At which pressure does the minimum direct gap of LiF (rock salt) reach 9.83 eV, within 0.03 eV? Answered by PW91 calculations in FLEUR MaX-R8.1. Before these runs, each structure was relaxed with PBEsol. The settings are limited to 0, 1.5, 3, 4.5 and 6 GPa.

Run 1, at 0 GPa, gives 9.18 eV.

Value too low at the extreme setting of the first run. That leaves settings on one side only. Next: 1.5 GPa, giving 9.36 eV.

The last two points, joined by a straight line, give about 5.4 GPa. Closest available is 6 GPa, giving 9.85 eV.

This is within tolerance, and the search ends after three runs.